### Lattice parameter b of PtSi (Pnma) versus pressure: search for a target value

The lattice parameter b of PtSi (Pnma) should reach 3.57 Å, within 0.01 Å. The pressure needed for this is found by PBE calculations in SIESTA. Runs can be made at 0, 4, 8 and 12 GPa and at no other settings.

Starting at 12 GPa, the result is 3.54 Å.

The result so far is too low. The search continues on the side indicated by the fact that pressure usually shortens the lattice parameters, with 8 GPa giving 3.56 Å.

The result meets the target of 3.57 Å within tolerance, so the search stops here, after two runs.